Here is a search problem. Which of these 10 crystals that contain tantalum has a formation energy of -0.386 eV/atom to within 0.030 eV/atom? We answer it with MACE 0.3.16 at the MACE-MPA-0 level, one candidate after another. We start from the mean nearest-neighbour distance of the candidates, which earlier calculations provide:

| candidate | structure | mean nearest-neighbour distance (Å) |
|---|---|---|
| TiTaSi2 | Pmm2 | 2.598 |
| Ti3Ta2CuRu4 | P4mm | 2.671 |
| TaNb4C5 | C2/m | 2.235 |
| NaTa2BiO6 | Fm-3m | 2.182 |
| TaNbV2C4 | P4/mmm | 2.165 |
| NaLiTaNbS6 | R3 | 2.387 |
| ZrTaSi2 | Pmmm | 2.656 |
| ZrTaNb2N4 | R-3m | 2.222 |
| TaRhWMo | F-43m | 2.745 |
| TaN | zinc blende | 2.016 |

To choose the next candidate, we use a trend from earlier results for crystals that contain tantalum: where the mean nearest-neighbour distance is larger, the formation energy is mostly higher too. Starting with TaNbV2C4, we get -0.501 eV/atom. Since the result is too low, ZrTaNb2N4 comes next. Its mean nearest-neighbour distance of 2.222 Å is larger. The calculation gives -1.146 eV/atom. The result for ZrTaNb2N4 moved away from the target, against the rule of thumb. So the mean nearest-neighbour distance is not all that counts here. Being below the target, the result points to a larger mean nearest-neighbour distance. For TiTaSi2 (mean nearest-neighbour distance 2.598 Å), the calculation gave -0.374 eV/atom. That matches the target of -0.386 eV/atom, so the search ends with this crystal.